Using PBE in the unnamed plane-wave code, we vary the pressure for SnPb2Se3 (P-3m1) until its maximum zone-centre phonon frequency without LO shift comes to 156.39 cm⁻¹, within 0.80 cm⁻¹. Runs are possible only at the following settings: 0, 1, 2, 3 and 4 GPa.

At 4 GPa, the first result is 161.77 cm⁻¹. An extreme setting was used first, and the result was too high. The remaining candidates all lie on one side of it. Next is 2 GPa, with a result of 154.54 cm⁻¹.

With the target between the results at 2 GPa and 4 GPa, we choose 3 GPa next and obtain 158.34 cm⁻¹. The target of 156.39 cm⁻¹ lies between the results for 2 GPa and 3 GPa, which are neighbours among the available settings. Neither is within the tolerance, so the search ends without a match. 2 GPa comes closest, at 154.54 cm⁻¹, and linear interpolation puts the target near 2.5 GPa.